# Tuning the effective hole mass of BaCu2O2 (I4_1/amd) through the biaxial strain in the (100) plane

For BaCu2O2 (I4_1/amd), the biaxial strain in the (100) plane is varied until the effective hole mass reaches 0.86 mₑ within 0.01 mₑ, with each run calculated by r2SCAN in VASP. At settings other than -4.5, -3, -1.5 and 0 %, no runs could be done.

The first run, at −4.5 %, gives 0.80 mₑ. With the first run at the limit of the range and its value too low, only the settings on the far side were left to try. −3 % came next and gave 0.84 mₑ.

Going in the same direction, the next run is at −1.5 %, since the last step was not large enough. The result is 0.89 mₑ. The search ended without a match. Between the adjacent settings −3 % and −1.5 % the result passes 0.86 mₑ, but neither setting is within the tolerance. The best is −3 %, with 0.84 mₑ, and a straight line between the two points reaches the target at about −2.4 %.